# Selection among crystals of space group P6_3/mmc by elastic constant C13

Among 11 crystals of space group P6_3/mmc, which one has an elastic constant C13 of 126 GPa, to within 6 GPa? Candidates are calculated one after the other with PET-OMAD-S in UPET 0.3.1. The mean nearest-neighbour distance of each candidate is known from earlier calculations and is listed below.

| candidate | mean nearest-neighbour distance (Å) |
|---|---|
| LiInSn | 2.99 |
| Pd2Si | 2.52 |
| SrAl2P2 | 2.55 |
| MoN2 | 1.60 |
| GaInO3 | 1.99 |
| Ba3AgN | 2.89 |
| NaNbO2 | 2.19 |
| KZnP | 2.70 |
| CaLiSn | 3.09 |
| SrGa2P2 | 2.55 |
| Ti3Al | 2.80 |

For crystals of space group P6_3/mmc, previous results indicate that the elastic constant C13 is mostly lower where the mean nearest-neighbour distance is larger. The next candidate is chosen on this basis. Ba3AgN is taken as the first candidate. The calculated elastic constant C13 is 7 GPa. Being below the target, this result points to a crystal with a smaller mean nearest-neighbour distance. GaInO3, whose mean nearest-neighbour distance is 1.99 Å, gives 125 GPa. This crystal is therefore the one sought, and the search ends after two runs.